The search seeks, among 12 crystals of three elements, one with a longitudinal speed of sound of 7.8 km/s to within 0.2 km/s, calculating each candidate in turn with SevenNet-l3i5 in SevenNet 0.13.0.

Each candidate's mean atomic mass, known in advance, is given below.

```
candidate  structure  mean atomic mass (u)
La3GaO         Pm-3m                   100
HfTi4N5         R-3m                    44
Fe2SiGe3        I4mm                    60
ScInO3           R32                    42
CdAg2Pb         Pmm2                   134
Zn6TeS5         P3m1                    57
TaNbN           P3m1                    96
ZnSiO3           R32                    28
Ga2CO           P3m1                    42
TaNbC2          Pmmn                    74
MnFeNi          P3m1                    56
CaGaO         P4/nmm                    42
```

The choice is guided by earlier results for crystals of three elements, in which the longitudinal speed of sound is mostly lower where the mean atomic mass is higher.

1. The first calculation, of Fe2SiGe3, yields 5.2 km/s.
2. Since the value is too low, ZnSiO3 follows, with its lower mean atomic mass of 28 u. The result is 7.6 km/s.

This meets the target of 7.8 km/s within the tolerance, so the crystal is the one looked for.